Among 11 films that contain phosphorus, a crystal is sought whose work function is 4.745 eV, to within 0.040 eV. For this purpose the work function is calculated candidate by candidate with PBEsol using VASP.

From earlier calculations, the mean nearest-neighbour distance is known for each of the candidates. The table below gives these values.

```
candidate      crystal structure                    film  mean nearest-neighbour distance (Å)
ErP(001)               rock salt                   5.6 Å                                 2.78
Ru2P(111)           antifluorite                  15.8 Å                                 2.36
CoP(100)                    Pnma                  10.0 Å                                 2.18
TaP(110)                  I4_1md                   4.7 Å                                 2.48
Li2GaPTe(110)             P4/mmm                   7.6 Å                                 2.52
RuP2(100)                   Pnnm                   5.1 Å                                 2.23
GdP(001)               rock salt                  14.1 Å                                 2.80
WP(11-20)                WC type                  11.2 Å                                 2.42
WP2(100)                    C2/m                  11.1 Å                                 2.40
AlInP2(110)                    –  8 Å, Al at the surface                                 2.48
TaNbP2(010)                   Pc                  14.1 Å                                 2.47
```

The choice is guided by a trend seen in earlier results for films that contain phosphorus: among them, a larger mean nearest-neighbour distance mostly goes with a smaller work function.

For the first candidate, CoP(100), the calculation gives 5.177 eV. To lower the result, a crystal with a larger mean nearest-neighbour distance is required, and WP(11-20), with 2.42 Å, is selected. It gives 4.739 eV. The target of 4.745 eV is met within the tolerance, and the search among the crystals ends here.